We seek a crystal with a transverse speed of sound of 2.329 km/s, within 0.100 km/s, among 15 crystals that contain sulfur. Each candidate is calculated in turn with PBEsol, using VASP.

The table below lists the volume per atom for each candidate. These values come from earlier calculations.

```
candidate    structure  volume per atom (Å³)
CuBSeS      I2_12_12_1                  15.1
La2TeS          P4/mmm                  28.9
BaS2              C2/c                  28.2
HgS             P6_3mc                  25.5
TiS            WC type                  14.3
Cd3PbSe2S2      I4/mmm                  22.5
CdPb2SeS2        P-3m1                  24.4
SnPb2S3          P-3m1                  25.0
Zn3HgS4          P-43m                  20.7
Zn3TeS2          I-4m2                  21.9
Pt4Se3S          Pm-3m                  17.2
Mg3Te2S           P3m1                  29.4
CdPb2S3          P-3m1                  23.6
Hg4Se3S          P-4m2                  28.1
Mg3ZnS2O2         Cmmm                  13.7
```

For crystals that contain sulfur, the transverse speed of sound has mostly decreased as the volume per atom increased in earlier results. The choice of the next candidate follows this pattern.

The search starts with TiS, which gives 4.920 km/s.

Since the result is too high, a candidate with a larger volume per atom is chosen. Hg4Se3S has a volume per atom of 28.1 Å³ and gives 1.353 km/s.

A linear estimate from the last two results places the target near a volume per atom of 24.3 Å³. The closest remaining candidate is CdPb2SeS2, at 24.4 Å³. Its result is 1.816 km/s.

The last two results define a straight line that meets the target at a volume per atom near 20.3 Å³. The candidate Zn3HgS4, with 20.7 Å³, comes closest. The calculation gives 2.284 km/s.

This is the crystal that was looked for. No further candidate needs to be examined.